Strain along [010] under uniaxial stress required for a target uniaxial stress of Sc2S3 (C2/m)

The strain along [010] under uniaxial stress is sought at which Sc2S3 (C2/m) has a uniaxial stress of 0.4 GPa within 0.1 GPa. Each run is a SevenNet-0+D3(BJ) calculation in SevenNet. The choice of setting is restricted to -1, -0.5, +0.5 and +1 %.

The first run, at -1 %, gives -1.0 GPa. The current value is too low. It is known that more stretching needs more tensile stress, so the search moves to +0.5 % and obtains 0.5 GPa. The target 0.4 GPa is met within the tolerance, which ends the search after two runs.